The task is to find, among 12 crystals that contain tin, one whose mean nearest-neighbour distance is 2.28 Å to within 0.02 Å. Each candidate is calculated in turn with PBE+D3(BJ) in the unnamed code. For each candidate, the mean atomic mass is known in advance. It is listed here.

```json
[
  {"candidate": "TiSi2SnS8 (P-42m)", "mean atomic mass (u)": 39.94},
  {"candidate": "ZrSnSe2S2 (P3m1)", "mean atomic mass (u)": 72.00},
  {"candidate": "Pt3SnSe7S (P3m1)", "mean atomic mass (u)": 107.40},
  {"candidate": "Hf3SnSe8 (P-3m1)", "mean atomic mass (u)": 107.16},
  {"candidate": "Sn2Se3S (P-6m2)", "mean atomic mass (u)": 84.40},
  {"candidate": "BaSnF4 (P4/nmm)", "mean atomic mass (u)": 55.34},
  {"candidate": "Zr3SnS8 (P-3m1)", "mean atomic mass (u)": 54.07},
  {"candidate": "NbSnSe2S2 (Pm)", "mean atomic mass (u)": 72.28},
  {"candidate": "Nb2SnS6 (P-3m1)", "mean atomic mass (u)": 55.21},
  {"candidate": "HfSnTe4 (P-3m1)", "mean atomic mass (u)": 134.60},
  {"candidate": "GeSnS4 (I4_1/a)", "mean atomic mass (u)": 53.26},
  {"candidate": "ZrSnSe2S2 (Pm)", "mean atomic mass (u)": 72.00}
]
```

Earlier calculations on crystals that contain tin show that the mean nearest-neighbour distance mostly increases with the mean atomic mass. This rule, which we apply only to crystals that contain tin, guides the choice. A calculation for BaSnF4 comes first and yields 2.34 Å. This is too high, so we turn to a crystal with a lower mean atomic mass: GeSnS4, with 53.26 u. It gives 2.28 Å. We have found the crystal we were looking for, which ends the search.